Target: an ionisation energy of 5.46 eV, within 0.02 eV, among 9 sheets that contain zirconium. Candidates are computed in turn with PBE+D3(BJ) in GPAW. From earlier calculations, the candidates have the following band gaps:

| candidate | form | band gap (eV) |
|---|---|---|
| ZrHf2Se3S3 | 3 layers | 0.508 |
| Zr2HfSe6 | 2 layers | 0.306 |
| ZrSe2 | 4 layers | 0.185 |
| ZrBrN | 2 layers | 1.833 |
| ZrHfSe2S2 | 3 layers | 0.508 |
| ZrHf3Se3S5 | single layer | 0.638 |
| ZrHf2SeS5 | 2 layers | 0.826 |
| Zr2Se3S | 2 layers | 0.347 |
| ZrHfTiSe6 | single layer | 0.000 |

The choice is guided by earlier results for sheets that contain zirconium: a larger band gap has mostly come with a higher ionisation energy.

First up is ZrHfSe2S2, at 5.72 eV. This is too high. The next candidate should have a smaller band gap. ZrSe2, at 0.185 eV, gives 5.47 eV. That matches the target of 5.46 eV, so this is the crystal sought, found after two runs.